I tried to identify which of 13 crystals of space group I-42m has a formation energy matching −1.023 eV/atom within 0.050 eV/atom. For this I ran r2SCAN calculations in VASP, one candidate at a time. I started from the known mean atomic mass of the candidates, listed below.

| candidate | mean atomic mass (u) |
|---|---|
| ZnIn2Se4 | 87.3 |
| In2CdSiAs4 | 83.7 |
| MgGa2SiN4 | 31.0 |
| BeAg2GeS4 | 53.2 |
| ZnIn2Te4 | 115.1 |
| CaCu2GeSe4 | 69.5 |
| NbV8MoSi6 | 47.8 |
| BeAg2SnS4 | 59.0 |
| Rb3VO8 | 36.3 |
| ZnAu2SnTe4 | 136.1 |
| BeAg2PbS4 | 70.0 |
| Zn3CdO4 | 46.6 |
| Cu2HgSbS4 | 72.2 |

Among crystals of space group I-42m, a higher mean atomic mass mostly goes with a higher formation energy, according to earlier results. This helped me decide which candidate to try.

I started with Cu2HgSbS4, which gave −0.222 eV/atom. This was too high, so I chose a crystal with a lower mean atomic mass next: MgGa2SiN4, whose mean atomic mass is 31.0 u. It gave −1.021 eV/atom. That meets the target of −1.023 eV/atom within the tolerance, so this is the crystal I wanted, found after two runs.